The question is which of 13 crystals that contain scandium has a maximum zone-centre phonon frequency without LO shift of 329.49 cm⁻¹, within 6.00 cm⁻¹. We calculate the maximum zone-centre phonon frequency without LO shift with PBE+D3(BJ) in the unnamed plane-wave code, one candidate at a time.

The table below lists the mean nearest-neighbour distance for every candidate, taken from earlier calculations.

```
candidate    structure  mean nearest-neighbour distance (Å)
ScSbTe2S           R3m                                2.793
Sc2Sb2Te3S3       C2/m                                2.685
ScInSe3           P3m1                                2.588
Sc2I3Br3            R3                                2.738
ScGaTe3           P3m1                                2.747
Sc3SbTe3Se3         Pm                                2.736
ScAlTe3           P3m1                                2.746
ScSbTeSe2          R3m                                2.790
ScCl3              R-3                                2.490
ScInTe3           P3m1                                2.803
ScTaCl8             P2                                2.341
ScInCS            P3m1                                2.213
ScSbTe2Se          R3m                                2.858
```

Earlier results for crystals that contain scandium show that those with a larger mean nearest-neighbour distance mostly have a lower maximum zone-centre phonon frequency without LO shift. That gives us a way to choose the next candidate.

The first candidate is Sc3SbTe3Se3, which gives 266.98 cm⁻¹.

Too low. We go to a smaller mean nearest-neighbour distance and take Sc2Sb2Te3S3, whose mean nearest-neighbour distance is 2.685 Å. That gives 285.57 cm⁻¹.

If we draw a straight line through the last two points, the target sits at a mean nearest-neighbour distance near 2.565 Å. The closest remaining candidate is ScInSe3, at 2.588 Å, which gives 327.93 cm⁻¹.

This result falls within the tolerance, which makes this crystal the one being looked for.